Adjusting share of Ta replaced by Ag to reach a target lattice parameter a in Ta (bcc)

Calculations at the SCAN level in VASP 6.6.1 are used here to find at which share of Ta replaced by Ag the lattice parameter a of Ta (bcc) equals 3.2743 Å, within 0.0010 Å. At present, the calculations can be carried out at 0, 12.5, 50 and 100 % only.

Starting at 50 %, the calculation gives 3.2543 Å. Since the value is too low and a single run gives no direction, 12.5 % is tried next, with a result of 3.2598 Å.

Not far enough yet. Continuing in the same direction to 0 % gives 3.2747 Å. The search is complete after three runs, since the value meets the tolerance. Between the runs, an interpolation puts exactly 3.2743 Å at about 0.3 %.